## The density across crystals that contain nitrogen: a search for a set value

This search looks for a crystal with a density of 8.4 g/cm³, within 0.3 g/cm³, among 10 crystals that contain nitrogen. Each candidate is calculated separately with PET-MAD-S 1.6 as implemented in UPET.

The following table lists the mean atomic mass, already known, for each candidate.

\begin{tabular}{lrr}
\hline
candidate & structure & mean atomic mass (u) \\
\hline
SiGe5N8 & R-3m & 35.9 \\
Sc2AlGa3In2N8 & C2/m & 41.7 \\
AlGa2SbN2 & Cm & 52.7 \\
W3Mo5N8 & Cm & 71.5 \\
ZrAlN2 & R-3m & 36.6 \\
Zr2HfTiN4 & Pmm2 & 58.1 \\
B5As2P2N & R3m & 28.0 \\
Li2CuN & P3m1 & 22.9 \\
NbNO & I4\_1md & 41.0 \\
Hf3Ti2N5 & C2/m & 70.1 \\
\hline
\end{tabular}

Earlier results for crystals that contain nitrogen show that those with a higher mean atomic mass mostly have a higher density. This guides the choice of candidates.

1. The first calculation, for Li2CuN, gives 3.5 g/cm³.
2. Since the value falls short of the target, the search moves to a higher mean atomic mass and takes AlGa2SbN2 (52.7 u). Its result is 5.7 g/cm³.
3. As the result lies below the target, Hf3Ti2N5 is chosen next for its higher mean atomic mass of 70.1 u. It yields 10.7 g/cm³.
4. Joining the two latest results by a straight line gives a mean atomic mass of roughly 62.1 u for the target. Among those left, Zr2HfTiN4, with 58.1 u, lies nearest. Its result is 8.4 g/cm³.

With this result the target of 8.4 g/cm³ is met within the tolerance, and the search among the crystals ends here.